Using PBE in VASP 6.6.1, we calculate the elastic constant C11 of 10 crystals that contain hafnium one by one until we find a value within 10.0 GPa of 330.2 GPa. For each candidate we already have the volume per atom from previous calculations, as listed here:

```
candidate  structure  volume per atom (Å³)
HfSiN2        P4/mmm                11.207
Hf2Zn         I4/mmm                19.803
HfMoN2         P-3m1                11.003
ZrHf3N4        Pm-3m                11.776
SrHf2SnO6     P4/mmm                14.156
Hf2SiSnO8      I-4m2                12.171
HfSi5N8         R-3m                 9.347
CaHfS3           R32                23.692
Hf5C2N3         R-3m                12.036
HfGeO4         I-4m2                12.615
```

We rely on a trend seen earlier for crystals that contain hafnium: where the volume per atom is larger, the elastic constant C11 is mostly lower. This helps decide which candidate comes next.

The first candidate is HfSi5N8, and its elastic constant C11 comes out at 536.9 GPa. Since the value is too high, the next choice is SrHf2SnO6, whose volume per atom of 14.156 Å³ is larger. It yields 329.5 GPa. That meets the requirement, and this crystal is the one the search was after. The search took two runs.